### Setting the volume per atom of La2ScAlO6 (P4/mmm) by adjustment of pressure

At which pressure does the volume per atom of La2ScAlO6 (P4/mmm) come to 11.81 Å³, within 0.02 Å³? Calculations with r2SCAN, performed in VASP 6.6.1, are used to answer this. Only the following settings can be evaluated: 0, 2.5, 5 and 7.5 GPa.

An initial run is made at 0 GPa and gives 12.11 Å³.

The value so far is too high. Since pressure lowers the volume per atom, the next run uses 2.5 GPa, which gives 11.95 Å³.

A linear estimate from the last two runs places the target near 4.7 GPa. The run is therefore made at 5 GPa, the closest available setting, and gives 11.81 Å³.

The result is close enough to the target, and the search stops after three runs.